Question: which of 10 single layers reaches an electron affinity of 4.255 eV, within 0.060 eV? I answer it one calculation at a time, with SCAN in VASP. I relaxed all crystal structures with r2SCAN+D3(BJ) before these calculations. Known band gaps of the candidates, from earlier calculations:

```json
[
  {"candidate": "InSe", "band gap (eV)": 1.917},
  {"candidate": "WS2", "band gap (eV)": 1.926},
  {"candidate": "Bi2Sb2Te5S", "band gap (eV)": 0.730},
  {"candidate": "ZnI2", "band gap (eV)": 3.265},
  {"candidate": "GeSn2Se6", "band gap (eV)": 0.620},
  {"candidate": "CdMoTeO6", "band gap (eV)": 3.530},
  {"candidate": "W2MoS6", "band gap (eV)": 1.802},
  {"candidate": "HgPbTe2", "band gap (eV)": 0.435},
  {"candidate": "Zr2PtSnS8", "band gap (eV)": 1.288},
  {"candidate": "PbI2", "band gap (eV)": 2.844}
]
```

Among single layers, a larger band gap has mostly gone with a smaller electron affinity in earlier results. This guides my choice. WS2 comes first. It gives 3.999 eV. That is below the target. Next is Zr2PtSnS8, with a smaller band gap of 1.288 eV. Result: 5.422 eV. A linear estimate gives a band gap of about 1.811 eV. Among the remaining candidates, W2MoS6 is closest with 1.802 eV. It gives 4.216 eV. That matches 4.255 eV, so the search ends here.